This search concerns CsCl (rock salt): which strain along [111] under uniaxial stress gives a uniaxial stress of -0.06 GPa, within 0.01 GPa? Each run is a PBEsol calculation in Quantum ESPRESSO 7.5. Only the settings -1, -0.5, +0.5 and +1 % are available, so the search is limited to these values.

First setting: +1 %. Result: 0.11 GPa.

Because more stretching needs more tensile stress and the current value is too high, the next setting to try is -0.5 %. This yields -0.05 GPa.

This meets the target of -0.06 GPa within the tolerance. The search is complete.